## On the choice of strain along [0001] under uniaxial stress that gives Te (P3_121) a desired minimum direct gap

We ask what strain along [0001] under uniaxial stress brings the minimum direct gap of Te (P3_121) to 0.64 eV, allowing a deviation of 0.02 eV. The answer is sought through calculations with r2SCAN-L in VASP. Only the settings -1.2, 0, +1.2 and +2.4 % are open to calculation, which means that the value in question has to be located within this fixed set.

Starting at +2.4 %, one obtains 0.35 eV. Since the first run used a boundary setting and fell short of the target, there was no choice about the direction in which to proceed. The following run, with 0 %, gave 0.59 eV. Moving on in the same direction, as the last step did not go far enough, we reach -1.2 %, where the calculation gives 0.71 eV. The search therefore stops here. The target value 0.64 eV lies between the results for the adjacent settings -1.2 % and 0 %, but both miss it by more than the tolerance allows. The better of the two is 0 %, with 0.59 eV, while a straight line through both results meets the target at approximately -0.5 %.